At which thickness of a film with (10-10) faces does the density of states near the Fermi level of Ti (P6/mmm) come to 1.307 states/eV per atom, within 0.030 states/eV per atom? This is answered with calculations in Quantum ESPRESSO 7.5, using PBE. The available settings are limited to 6.6, 10.6, 14.5 and 18.5 Å.

The first run is at 6.6 Å. It gives 1.820 states/eV per atom. With the starting setting at the edge of what is available and its result above the target, the search can only proceed in one direction. It moves to 14.5 Å, where the calculation returns 1.216 states/eV per atom. Since the target lies between the results at 6.6 Å and 14.5 Å, the search moves to 10.6 Å. This gives 1.322 states/eV per atom. That meets the target of 1.307 states/eV per atom. No further runs are needed.